Finding a target density among crystals that contain yttrium

Starting from 13 crystals that contain yttrium, candidates were calculated one by one with PBEsol in the unnamed code to find one with a density of 11.7 g/cm³, within 0.2 g/cm³. The mean atomic mass was available for all candidates before the search and is shown in the following table.

| candidate | mean atomic mass (u) |
|---|---|
| LaYPt4Ge4 (P4mm) | 130 |
| YFeAsO (P4/nmm) | 59 |
| LuYO3 (R-3c) | 62 |
| BaYSe2F (P4/mmm) | 81 |
| Cs2LiYCl6 (Fm-3m) | 57 |
| KYCuO3 (Imm2) | 40 |
| LaYV2O8 (I-4) | 38 |
| LuYSc8Ga2N12 (C2/m) | 39 |
| YNbPb2O6 (Fm-3m) | 69 |
| LuYTa2O8 (C2) | 63 |
| YScAl2O6 (P2_1/c) | 28 |
| Y3AlO (Pm-3m) | 62 |
| Na3Y2ScO6 (C2/m) | 32 |

For crystals that contain yttrium, earlier results indicated that the density is mostly higher where the mean atomic mass is higher. This was used to pick candidates.

1. The first calculation, for YNbPb2O6, gave a density of 8.0 g/cm³.
2. Being too low, this pointed to a crystal with a higher mean atomic mass. The choice was LaYPt4Ge4, with 130 u, and it gave 11.6 g/cm³.

With this, the crystal matching 11.7 g/cm³ had been found, after two runs.